Calculations with mBJ in VASP 6.6.1 are used to determine the pressure at which Zn3AlInO6 (R3m) attains a minimum direct gap of 0.451 eV, to within 0.050 eV. All structures had first been relaxed with PBEsol, and the present calculations were carried out on these relaxed structures. Runs are possible at no settings other than 0, 3, 6 and 9 GPa, so the question can be answered only to within the spacing of this set.

The first run, at 6 GPa, gives 0.927 eV. The result exceeds the target. With only one run it is not yet known which way the setting should change, so a second run follows at 3 GPa, and it yields 1.282 eV.

The last two runs, joined by a straight line, suggest that the target is reached at about 10.0 GPa. We therefore take 9 GPa, the nearest setting, and obtain 0.461 eV. The result falls within the tolerance of the target, and the search is complete after three runs.